A target formation energy among crystals that contain titanium

Among 13 crystals that contain titanium, find one with a formation energy of -0.475 eV/atom to within 0.060 eV/atom. Each candidate needs its own PET-OMat-S calculation in UPET.

From earlier calculations we have the mean nearest-neighbour distance of all candidates. The table lists them.

\begin{tabular}{lrr}
\hline
candidate & structure & mean nearest-neighbour distance (Å) \\
\hline
TiAl4Mo & F222 & 2.694 \\
Ti7C2N5 & C2/m & 2.118 \\
Ti2AuPt & P4/mmm & 2.798 \\
Zr2TiN3 & P-3m1 & 2.229 \\
TiNi2PtSi8 & Cmmm & 2.388 \\
Ti2IrRuSi4 & Pm & 2.424 \\
Ti3Zn & Pmm2 & 2.793 \\
Ti3Hg & Pm-3n & 2.676 \\
TiNb5Co8Ag2 & P2/m & 2.514 \\
TiMoSi & P-62m & 2.563 \\
TiSi4GeN8 & I-4 & 1.773 \\
Ti2SiCN2 & P3m1 & 2.035 \\
Ti4AlSi4Ge3 & C2 & 2.588 \\
\hline
\end{tabular}

For crystals that contain titanium, earlier results link mean nearest-neighbour distance and formation energy. Where the mean nearest-neighbour distance is larger, the formation energy is mostly higher too. That steers the search.

The first candidate is TiNb5Co8Ag2. Its formation energy comes out at -0.039 eV/atom. This is above the target. Next comes Zr2TiN3, whose mean nearest-neighbour distance is smaller: 2.229 Å. It gives -1.768 eV/atom. The last two results, joined by a straight line, point to a mean nearest-neighbour distance of roughly 2.442 Å. Next: Ti2IrRuSi4 (2.424 Å), result -0.509 eV/atom. So this crystal is the one sought. We stop here.